# Search for a target effective hole mass among crystals that contain zinc

We search 10 crystals that contain zinc for an effective hole mass of 0.219 mₑ, allowing a tolerance of 0.020 mₑ. Each candidate is treated individually with SIESTA at the PBEsol+D3(BJ) level.

The following table gives the band gap of the candidates, taken from previous calculations.

<table>
<tr><th>candidate</th><th>band gap (eV)</th></tr>
<tr><td>Zn6Cd2SeS7 (Cm)</td><td>1.7</td></tr>
<tr><td>NaZnHBr2 (Pmmm)</td><td>1.6</td></tr>
<tr><td>Zn4Te2SeS (P-42m)</td><td>1.1</td></tr>
<tr><td>Zn4TeSeS2 (P-42m)</td><td>1.3</td></tr>
<tr><td>Zn3Cd3Te5S (P3m1)</td><td>0.6</td></tr>
<tr><td>Zn3TeS2 (P3m1)</td><td>0.4</td></tr>
<tr><td>MgZnSe2 (P6_3mc)</td><td>1.8</td></tr>
<tr><td>ZnHgS2 (Cm)</td><td>0.7</td></tr>
<tr><td>ZnSnO3 (R32)</td><td>1.0</td></tr>
<tr><td>Zn2HgTe2Se (I-4m2)</td><td>0.4</td></tr>
</table>

As earlier results for crystals that contain zinc show, candidates whose band gap is larger usually have an effective hole mass that is larger as well. The search is steered by this trend.

Calculation of the effective hole mass of Zn4TeSeS2, the first candidate, gives 0.269 mₑ. This result is too high, so a crystal with a smaller band gap is chosen next: Zn4Te2SeS, with a band gap of 1.1 eV. It gives 0.222 mₑ. Accordingly, this is the crystal in question, and the search ends here.